Which pressure gives AlB5P6 (Amm2) a lattice parameter b of 3.24 Å, within 0.01 Å, is determined here by calculations with r2SCAN+rVV10 in VASP. Runs could be performed at 0, 1.5, 3 and 6 GPa and at no other settings.

To begin with, a run at 0 GPa gives 3.29 Å.
The value so far was too high. Since pressure usually shortens the lattice parameters, the next run moved to 1.5 GPa, which gave 3.28 Å.
The last two runs, joined by a straight line, point to about 7.5 GPa. The closest available setting, 6 GPa, gives 3.24 Å.
That result is within the tolerance, and no further runs were needed.

All of the runs just described appear in the table below, arranged in the order they were performed.

\begin{tabular}{lr}
\hline
pressure (GPa) & b (Å) \\
\hline
0 & 3.29 \\
1.5 & 3.28 \\
6 & 3.24 \\
\hline
\end{tabular}